# Setting the mean nearest-neighbour distance of Zn2Cd3HgS6 (Cm) by variation of strain along [100] under uniaxial stress

Calculations (r2SCAN, VASP 6.6.1) are used to find at which strain along [100] under uniaxial stress the mean nearest-neighbour distance of Zn2Cd3HgS6 (Cm) equals 2.430 Å, to within 0.001 Å. Calculations can be carried out at -1.2, 0, +1.2 and +2.4 % and at no other settings.

Run 1, at 0 %: 2.422 Å. The value so far is too low. Since stretching a crystal usually moves its atoms apart, the next setting was taken on the side this indicates: +1.2 %, which gave 2.426 Å. The linear estimate is about +2.4 %. Nearest setting: +2.4 %. Result: 2.430 Å. This meets the target of 2.430 Å within the tolerance. No further runs were made.

All runs are collected below in the order performed.

```
strain (%)  mean nearest-neighbour distance (Å)
0                                         2.422
1.2                                       2.426
2.4                                       2.430
```